### Determination of the share of Te replaced by Se at which WMoTe4 (single layer) attains a specified lattice parameter b

The aim is a lattice parameter b of 5.8530 Å (tolerance 0.0200 Å) for WMoTe4 (single layer), to be reached by adjusting the share of Te replaced by Se. All runs are carried out with VASP 6.6.1 at the PBEsol level. Calculations are available only at the settings 0, 37.5, 50, 75 and 100 %.

The search is begun at 37.5 %, where 5.8971 Å is found.

As the result is too high and a single run does not indicate the direction, a second calculation is performed at 50 %, yielding 5.8488 Å. The result agrees with the target, 5.8530 Å, to within the tolerance. The search is therefore stopped.